The question here is at which number of layers the minimum direct gap of BN (Fmm2) reaches 4.08 eV, within 0.03 eV. I answered it with rev-vdW-DF2 calculations in Quantum ESPRESSO 7.5. Results can be computed for 1, 2, 3 and 4 layers, but not for any other setting.

I started at 1 layer. This gives 4.73 eV. A value above the target at the end of the range leaves only one direction open. The run with 2 layers comes next and gives 4.39 eV.

The last step was in the right direction. More of the same change is needed. The run at 3 layers gives 4.19 eV. The result is closer to the target, but not close enough. I continued in the same direction to 4 layers. There the result is 4.09 eV. This is within the tolerance. The search is complete.

The next table summarizes the runs. Each row is one run, in the order it was made.

| layers | minimum direct gap (eV) |
|---|---|
| 1 | 4.73 |
| 2 | 4.39 |
| 3 | 4.19 |
| 4 | 4.09 |